**CsF (rock salt): adjusting biaxial strain in the (001) plane to reach a required minimum direct gap**

We seek the biaxial strain in the (001) plane for which the calculated minimum direct gap of CsF (rock salt) equals 8.422 eV within 0.006 eV. All runs use G0W0@PBE in VASP. Structural relaxation preceded the calculations and was done with PBEsol. For this question, the available settings are 0, +1, +2 and +3 % only.

The first run, at 0 %, gives 8.543 eV. An extreme setting was used first, and the value it produced is above the target. Because no setting lies further out, the search proceeds inward to +1 %, which gives 8.497 eV.

A straight line through the last two runs reaches the target at about +2.6 %. The nearest available setting is +3 %, which gives 8.422 eV. The result lies within the tolerance of the target value, and the search stops after three runs.